**Picking one of the crystals that contain indium by its minimum direct gap**

Our goal is a crystal with a minimum direct gap of 0.54 eV, within 0.07 eV, among 12 crystals that contain indium. With optB88-vdW in SIESTA 5.4.2, we calculate one candidate at a time until we find one. The structures entering these calculations come from an earlier relaxation with r2SCAN.

For each candidate we already know the mean atomic mass, as listed below.

| candidate | structure | mean atomic mass (u) |
|---|---|---|
| Ga3In3AsP5 | P3m1 | 65.3 |
| Y6ScInN8 | C2/m | 50.3 |
| Ba3In2O6 | I4/mmm | 67.1 |
| Sc2Ga2InN5 | C2/m | 41.4 |
| TaInO4 | P2/c | 60.0 |
| Ga2In2AsP3 | R3m | 67.1 |
| Zn2GaIn3O8 | R-3m | 48.1 |
| Y6ScInN8 | P2/m | 50.3 |
| Y2Sc2InN5 | C2/m | 45.3 |
| AlGaIn2S5O | Cm | 50.3 |
| Al2In4SbP5 | Cm | 65.8 |
| Mg2GaIn3O8 | R-3m | 42.2 |

Since earlier results for crystals that contain indium show that those with a higher mean atomic mass mostly have a smaller minimum direct gap, we let the mean atomic mass guide our choice.

As a first candidate we take Ga2In2AsP3, which gives 0.24 eV. Too low. A crystal with a lower mean atomic mass should bring us closer, so we try Al2In4SbP5 with 65.8 u, which gives 0.17 eV. The result for Al2In4SbP5 moved away from the target, against the rule of thumb, so the mean atomic mass is not all that counts. We continue the search. Because the value is below the target, we look for a lower mean atomic mass and take TaInO4 (60.0 u). Its result is 3.78 eV. From the last two results, a linear estimate gives a mean atomic mass of roughly 65.2 u. Among the candidates left, Ga3In3AsP5 is nearest with 65.3 u. The result is 0.54 eV. That makes this crystal the one sought, and no further candidates need to be checked.